A crystal with a Fermi velocity of 9.393 ×10⁵ m/s, within a tolerance of 0.100 ×10⁵ m/s, is sought among 8 crystals with the half-Heusler structure. Calculations are performed one crystal at a time, with HSE06 in the unnamed code.

The table below lists the mean nearest-neighbour distance of the candidates, as determined in earlier calculations.

| candidate | mean nearest-neighbour distance (Å) |
|---|---|
| LiInSn | 2.808 |
| PtRhSi | 2.424 |
| CoPtSi | 2.357 |
| PdPtSi | 2.457 |
| PtSiGe | 2.544 |
| InAuSn | 2.878 |
| InNiSn | 2.667 |
| InCuSn | 2.768 |

Among crystals with the half-Heusler structure, a larger mean nearest-neighbour distance has mostly been found together with a higher Fermi velocity in earlier results, and the search is guided accordingly.

The search begins with PtSiGe, giving 10.952 ×10⁵ m/s. Since the value was above the target, CoPtSi was tried next, with a smaller mean nearest-neighbour distance of 2.357 Å. The result was 9.434 ×10⁵ m/s. The target of 9.393 ×10⁵ m/s is thereby met within the tolerance, and this crystal is identified as the one sought.